Aim: find the strain along [11-20] under uniaxial stress at which MgZnO2 (P-3m1) has a uniaxial stress of −6.986 GPa (tolerance 0.600 GPa). Method: r2SCAN, run in the unnamed plane-wave code. Only -2.4, -1.2, +1.2 and +2.4 % can be run, and nothing else is available.

Began at +1.2 % and got 3.056 GPa. −2.4 % next, because the value is too high and more stretching needs more tensile stress. Result: −6.917 GPa. This is close enough to −6.986 GPa, so the search ends here, after two runs.